Determination of the biaxial strain in the (0001) plane at which C (P6_3/mmc) attains a specified minimum direct gap

A value of the biaxial strain in the (0001) plane is sought for which C (P6_3/mmc) has a minimum direct gap of 4.71 eV, within 0.02 eV. The minimum direct gap is calculated with PBE using FLEUR MaX-R8.1. No settings other than -0.8, 0, +0.8 and +1.6 % are available for runs.

At 0 %, a value of 4.97 eV is obtained. As the result is too high and a single run does not indicate the direction, a second calculation is performed at -0.8 %, yielding 5.09 eV. From a straight line through the two latest points, the target is expected at about +1.73 %. A run at +1.6 %, the nearest possible setting, gives 4.72 eV. The tolerance is met, and no further runs are needed. In all, three runs were made.

A complete record of the runs, arranged in the order of execution, is given in the table below.

| strain (%) | minimum direct gap (eV) |
|---|---|
| 0 | 4.97 |
| -0.8 | 5.09 |
| 1.6 | 4.72 |